### Searching crystals that contain silicon for a given band gap

Out of 11 crystals that contain silicon, which one has a band gap of 3.820 eV, within 0.100 eV? We calculate band gap one candidate at a time with r2SCAN+D3(BJ) in the unnamed code. The geometries come from an earlier relaxation with PBE.

Here's the mean atomic mass of each candidate, which we already know:

```
candidate    structure  mean atomic mass (u)
Si3Ge4Sn2C          Cm                    62
SnSiO4            Cmmm                    35
ZrWSi2Ge2         Amm2                    79
Na4SiGeO6           Cm                    24
SiSn              Amm2                    73
SiC                R3m                    20
Si4Ge4SnC         Imm2                    53
K2BaSi4           Ima2                    47
Zr3SiO8           Pmm2                    36
Ti3NbSi2Ge2         Pm                    55
SrCaSi            Pnma                    52
```

Earlier results for crystals that contain silicon show that those with a higher mean atomic mass mostly have a smaller band gap. We can use that to guide the choice.

Our first calculation is for SiSn, and it gives 0.000 eV.

Since the result is below the target, we pick Na4SiGeO6 with its lower mean atomic mass of 24 u. That gives 3.808 eV.

That matches the target of 3.820 eV within the tolerance, so this crystal is the one we wanted.